Here's a search through 15 crystals of 5 elements for a bulk modulus of 30.8 GPa (tolerance 6.0 GPa). Each bulk modulus is a PET-OMAD-S calculation in UPET, done one candidate at a time.

From earlier calculations we already know the mean nearest-neighbour distance of every candidate:

| candidate | mean nearest-neighbour distance (Å) |
|---|---|
| Al2Ga4AsP2N3 (C2) | 2.07 |
| BaSrNbAlO6 (F-43m) | 2.11 |
| Zn5CdTeSe3S2 (Cm) | 2.41 |
| AlGa2AsPN (C222_1) | 2.11 |
| Y2Sc6AlInN10 (P1) | 2.18 |
| ScAlGaInSe6 (R3) | 2.58 |
| AlGaIn6Sb4As4 (Pm) | 2.63 |
| GaInB6P4N4 (Cm) | 1.69 |
| Sc4Al2GaInN8 (P2/m) | 2.14 |
| Zn2Cd2TeSe2S (P2) | 2.47 |
| Na2ZnSnSe3S (Cm) | 2.54 |
| Al5GaIn6As2P10 (P1) | 2.42 |
| ScNbSiGeTe8 (Cm) | 2.71 |
| LiLaCdSbAs (Pmmm) | 2.86 |
| Ti4NbW2MoSi8 (Amm2) | 2.58 |

For crystals of 5 elements, earlier results suggest that those with a larger mean nearest-neighbour distance mostly have a lower bulk modulus. That helps narrow down which candidate to try.

First up: Al2Ga4AsP2N3, with a bulk modulus of 115.4 GPa.

That's too high, so next is a crystal with a larger mean nearest-neighbour distance: Na2ZnSnSe3S, at 2.54 Å. It gives 32.6 GPa.

This crystal fits 30.8 GPa, which means the search is over after two runs.